Searching crystals that contain aluminium for a given formation energy

This section searches 10 crystals that contain aluminium for a formation energy of −0.26 eV/atom, with a tolerance of 0.05 eV/atom. We compute the formation energy of one candidate after another with PBEsol in VASP.

For each candidate, the volume per atom is already known from previous calculations. The table collects these values.

| candidate | volume per atom (Å³) |
|---|---|
| Al3Rh (P4/mmm) | 14.950 |
| Al4InSb4N (R3m) | 26.248 |
| Al4Sb2AsP (I-42m) | 25.273 |
| Al4SbAs2P (P3m1) | 23.760 |
| Al2InAs3 (P3m1) | 24.596 |
| Y2AlGaN4 (I-4) | 12.764 |
| YScAlInN4 (P2/m) | 11.556 |
| MgAlSi (P4/nmm) | 17.834 |
| AlCd3Au3As (Pmm2) | 18.429 |
| YSc2AlO6 (Cm) | 11.950 |

Within crystals that contain aluminium, a crystal with a larger volume per atom mostly also has a higher formation energy, according to earlier results. The choice of the next candidate rests on this.

A first calculation, for Al2InAs3, returns −0.33 eV/atom. Too low a value calls for a larger volume per atom. With 25.273 Å³, Al4Sb2AsP fits, and its calculation yields −0.26 eV/atom. Here the result agrees with the target of −0.26 eV/atom, which identifies this crystal as the one sought.